Here the task is to find the biaxial strain in the (010) plane that brings the volume per atom of Si3Ge4Sn (Amm2) to 24.12 Å³, with a tolerance of 0.07 Å³. The runs are done with MACE-MPA-0 in MACE. Keep in mind that the only settings I am able to compute are -2.4, -1.2, 0, +1.2 and +2.4 %.

To start, I take 0 % and get 23.35 Å³. The value so far is too low. Since stretching a crystal usually gives it more volume, I move to +1.2 %, which gives 23.71 Å³. The linear estimate from the last two runs is about +2.6 %. The nearest setting I can use is +2.4 %, and there I obtain 24.08 Å³. That is within the tolerance, so I stop here.

All the runs I went through are set out below in the order in which they were done.

<table>
<tr><th>strain (%)</th><th>volume per atom (Å³)</th></tr>
<tr><td>0</td><td>23.35</td></tr>
<tr><td>1.2</td><td>23.71</td></tr>
<tr><td>2.4</td><td>24.08</td></tr>
</table>